Screening crystals that contain zinc for a prescribed mean nearest-neighbour distance

Calculations with PBEsol in VASP are used to search 10 crystals that contain zinc for one with a mean nearest-neighbour distance of 2.716 Å, within 0.040 Å. Only one candidate is calculated at a time.

Below, each candidate is listed together with its known mean atomic mass.

| candidate | mean atomic mass (u) |
|---|---|
| ZnSn2O5 (Cmcm) | 48 |
| Zn4SiGe3N8 (P1) | 39 |
| Mg2Zn2SiSnO8 (Imm2) | 32 |
| Zn3CdHg4Te8 (Cm) | 133 |
| Zn2Cd2Hg2Se3S3 (Pm) | 91 |
| Zn2NCl (P3m1) | 45 |
| ZnFeTe2 (Pmmm) | 94 |
| MgZnSi2S6 (P1) | 34 |
| Ca2MgZnPd (Imm2) | 55 |
| ZnPd6BBi (P-6) | 103 |

Among crystals that contain zinc, a higher mean atomic mass has mostly been found to go with a larger mean nearest-neighbour distance. The choice of candidates is guided accordingly. The first candidate chosen is ZnPd6BBi. Its mean nearest-neighbour distance is calculated as 2.424 Å. Since the result falls short of the target, the next candidate should have a higher mean atomic mass. Zn3CdHg4Te8 is chosen (133 u), and 2.724 Å is obtained. The crystal sought has thus been found, after two runs.